**Search over share of F replaced by H for a wanted density of SrF2 (fluorite)**

What share of F replaced by H brings the density of SrF2 (fluorite) to 3.837 g/cm³, within 0.060 g/cm³? This was settled by calculations with r2SCAN, using VASP. The answer has to be looked for among 0, 37.5, 50, 87.5 and 100 %, since runs are possible at these settings only.

A first run was made at 87.5 % and gave 3.128 g/cm³. Too low a value was obtained, and one run does not show which way to go. A second run at 50 % gave 3.634 g/cm³.

A linear estimate from the last two runs puts the target at about 35 %, so the nearest setting available, 37.5 %, was used next. It gave 3.796 g/cm³. This lies within the tolerance, and the search was stopped after three runs.